For LaTi2AgO6 (P4/mmm), the aim is a density of 6.074 g/cm³ within 0.010 g/cm³, reached by varying the biaxial strain in the (001) plane. The runs use PBEsol+U in SIESTA. Runs can be carried out at 0, +1.2, +2.4 and +3.6 %, and at no other setting.

A first calculation at 0 % yields 6.165 g/cm³. The value obtained so far is too high. Since stretching a crystal usually lowers its density, the next run uses +2.4 %, which gives 5.983 g/cm³. A linear estimate from the last two results places the target near +1.2 %. The closest setting available, +1.2 %, yields 6.074 g/cm³. This value lies within the tolerance of the target, so the search stops here.